At which strain along [001] under uniaxial stress does Si3Sn3N8 (Pm) attain a minimum direct gap of 1.385 eV within 0.009 eV? I address this question with PBEsol in GPAW 26.7.0. For this question I was limited to -1.6, -0.8, 0, +0.8 and +1.6 %.

A first calculation at 0 % results in 1.446 eV. This is too high, and a single run does not show which direction to take, so I run a second calculation at −1.6 %. It gives 1.504 eV. The last two runs, joined by a straight line, put the target at roughly +1.68 %. At +1.6 %, the nearest available setting, I find 1.363 eV. A straight line through the last two runs reaches the target at about +1.10 %. The nearest available setting is +0.8 %, which gives 1.409 eV. The search ended without a match. Between the adjacent settings +0.8 % and +1.6 %, the result passes through 1.385 eV, but neither run falls within the tolerance. Of the two, +1.6 % comes closest with 1.363 eV. Interpolating linearly, I estimate that the target corresponds to about +1.22 %.